Search for a target density among crystals of three elements

Which of 12 crystals of three elements comes to a density of 5.427 g/cm³, within 0.100 g/cm³, was determined through successive rVV10 calculations in the unnamed code, one candidate per run.

Each candidate's mean atomic mass, which is known in advance, appears in the following table.

| candidate | structure | mean atomic mass (u) |
|---|---|---|
| Sr3PbO4 | Amm2 | 66.8 |
| BaSnO3 | cubic perovskite | 60.8 |
| NbMo3Se8 | Pmm2 | 84.4 |
| WSeS | P-6m2 | 98.3 |
| W3Te5S | Cm | 135.7 |
| Mo5Te2Se8 | Cm | 91.1 |
| WMo3Se8 | P-6m2 | 92.0 |
| ReMo3O12 | Pm | 41.6 |
| CaCdO2 | P4/mmm | 46.1 |
| YInP2 | P4/mmm | 66.4 |
| TaTeS | P-6m2 | 113.5 |
| BiTeBr | Pnma | 138.8 |

In earlier results for crystals of three elements, the mean atomic mass and the density mostly rise together, and this relation guided which candidate came next. Starting with BiTeBr, the calculation gives a density of 6.720 g/cm³. As the value is above the target, WSeS is chosen next for its lower mean atomic mass of 98.3 u, and it gives 8.188 g/cm³. The result for WSeS moved away from the target, contrary to the rule of thumb, which shows that the mean atomic mass is not the only factor. Since the value exceeds the target, the next candidate is CaCdO2, whose mean atomic mass is lower at 46.1 u. Its result is 5.539 g/cm³. A linear estimate from the two latest results places the target near a mean atomic mass of 43.9 u. The nearest remaining crystal is ReMo3O12 (41.6 u), which yields 5.440 g/cm³. The calculation for ReMo3O12 yields 5.440 g/cm³, in agreement with the target of 5.427 g/cm³.